To find where the maximum zone-centre phonon frequency without LO shift of AlGa2As3 (Imm2) equals 317.27 cm⁻¹ within 0.50 cm⁻¹, we vary the strain along [010] under uniaxial stress and calculate each setting with GFN1-xTB in tblite. We compute this quantity only at 0, +1, +2 and +3 %.

Starting at 0 %, we obtain a value of 325.02 cm⁻¹. The search starts at one end of the range, where the value turns out too high. The remaining settings all lie on one side, and the run with +2 % returns 317.34 cm⁻¹. This run satisfies the tolerance and completes the search.